## Finding the share of P replaced by N that gives InP (zinc blende) a chosen mean nearest-neighbour distance

We look for the share of P replaced by N at which the mean nearest-neighbour distance of InP (zinc blende) reaches 2.30 Å within 0.02 Å, and answer this with r2SCAN calculations in the unnamed code. The available settings are 0, 25, 50, 75 and 100 %, and no others.

Our first run uses 75 % and returns 2.24 Å. To find the direction from a value that is too low, we add a run at 25 %, which yields 2.36 Å. A linear estimate from the last two runs places the target near 50 %. We run at 50 %, the closest setting available, and obtain 2.30 Å. The value falls within the tolerance, and the search concludes here.